Out of 11 crystals of space group R3, which one has a minimum direct gap of 5.277 eV (within 0.080 eV)? To find out, we calculated the minimum direct gap for the candidates one after the other, using PBEsol0 in VASP. Before these calculations, the crystal structures had been relaxed with PBEsol.

The table below lists the mean atomic mass of each candidate, which we already know.

```
candidate	mean atomic mass (u)
LiNb2AgO6	39.7
ScGa2InO6	39.5
ScAlGa2O6	30.7
KLiNb2O6	32.8
Mg2TiGeO6	26.5
ScAlIn2O6	39.8
AlIn3O6	46.7
Li2TaNbO6	38.4
Mg2ZrTiO6	28.4
ScGa3O6	35.0
ScGaIn2O6	44.0
```

Earlier results for crystals of space group R3 show that those with a higher mean atomic mass mostly have a smaller minimum direct gap. We used this to guide which candidate to try. The first candidate is Li2TaNbO6, and its minimum direct gap comes out as 5.740 eV. The value is above the target, so we picked ScGaIn2O6, which has a higher mean atomic mass (44.0 u). Its result is 4.824 eV. Drawing a straight line through the two latest results, we expect the target near a mean atomic mass of 41.2 u. The closest remaining candidate is ScAlIn2O6 at 39.8 u, which gives 4.840 eV. This is too low, so next we tried a crystal with a lower mean atomic mass: ScGa2InO6, whose mean atomic mass is 39.5 u. It gives 5.332 eV. That is close enough, so this is the one.